To determine the biaxial strain in the (001) plane at which MnO2 (Pnma) attains a density of 4.551 g/cm³, within 0.005 g/cm³, a series of SevenNet-l3i5 calculations was carried out in SevenNet. Only the settings -3, -1.5, 0, +1.5 and +3 % can be examined, as the runs are restricted to these values.

The value obtained at 0 %, the starting point, is 4.542 g/cm³. It is known that stretching a crystal usually lowers its density. As the result so far was too low, the search continued with −3 %, yielding 4.626 g/cm³. With the target enclosed by the runs at −3 % and 0 %, the search continues at −1.5 %, where the value is 4.554 g/cm³. This is close enough to the target of 4.551 g/cm³, and the search ended after three runs. The runs suggest, on interpolation, that exactly 4.551 g/cm³ is reached at about −1.12 %.

The complete series of runs, in the order in which it was carried out, is given in the following table.

| strain (%) | density (g/cm³) |
|---|---|
| 0 | 4.542 |
| −3 | 4.626 |
| −1.5 | 4.554 |